## Finding the pressure that gives BaLiF3 (cubic perovskite) a chosen lattice parameter a

rev-vdW-DF2 calculations in Quantum ESPRESSO are used to find the pressure at which the lattice parameter a of BaLiF3 (cubic perovskite) equals 3.9375 Å to within 0.0060 Å. Runs are available at 0, 2, 4, 6 and 8 GPa and at no other settings.

We begin at 0 GPa and obtain 3.9982 Å. The value obtained so far is too high. Since pressure usually shortens the lattice parameters, the next run uses 2 GPa, which gives 3.9652 Å. The linear estimate from the last two runs is about 3.7 GPa. The nearest setting we can use is 4 GPa, and it gives 3.9354 Å. That is within the tolerance, and the search stops here, after three runs in total.